The question here is at which biaxial strain in the (001) plane the minimum direct gap of SiGe (zinc blende) reaches 1.09 eV, within 0.01 eV. We answer it with calculations using PBE in CP2K. Results can be looked up for the settings -1, -0.5, 0, +0.5 and +1 %, but not for any intermediate setting.

Starting at 0 %, we obtain 1.30 eV.

This value is too high. With only one run we cannot tell in which direction to move, so we try −1 % next and get 1.39 eV.

The change went the wrong way, so we reverse and run at +0.5 %, which yields 1.19 eV.

From a linear estimate based on the last two runs, the target should lie at about +1.25 %. Running at +1 %, the closest available setting, gives 1.09 eV.

Since this is within the tolerance, the search is complete.